This section determines the biaxial strain in the (001) plane at which Mg2ZnO3 (C2/m) attains a volume per atom of 9.021 Å³, within 0.020 Å³, using rigid-ion Morse calculations carried out in LAMMPS. Calculations are available at -3, -2, -1 and 0 % and at no other settings.

The search opens with a run at 0 %, which gives 9.368 Å³.

So far the result is too high. It is known that stretching a crystal usually gives it more volume, and this points the search toward -1 %. The value there is 9.246 Å³.

A linear estimate from the last two results puts the target near -2.8 %. The closest setting that can be used is -3 %, where the result is 9.019 Å³.

The target of 9.021 Å³ is thereby met within the tolerance, after three runs in all.